For InP (zinc blende), the share of In replaced by Al is to be found at which the volume per atom equals 23.38 Å³ within 0.30 Å³. Runs are made with PBE in VASP. Calculations are available only at the settings 0, 25, 50, 75 and 100 %.

A first calculation is made at 25 %, with the result 24.87 Å³.

Too high a value is obtained, and with one run alone the direction cannot be judged. A second run at 50 % gives 23.43 Å³.

The target of 23.38 Å³ is thus reached within the tolerance, and the search ends here.